Goal for Si (C2/m): find the share of Si replaced by C at which its lattice parameter a reaches 9.961 Å, within 0.200 Å. We calculate this with PBEsol in VASP. The available settings are limited to 0, 12.5, 50, 75 and 100 %, and the answer must be sought among these.

Starting point 100 %, result 9.147 Å. Since the first run already used an extreme setting and its value was too low, the search can only move one way. 75 % is next and gives 10.019 Å. Close enough to 9.961 Å, so we're done. If we interpolate between the runs, the exact value of 9.961 Å falls at about 76.7 %.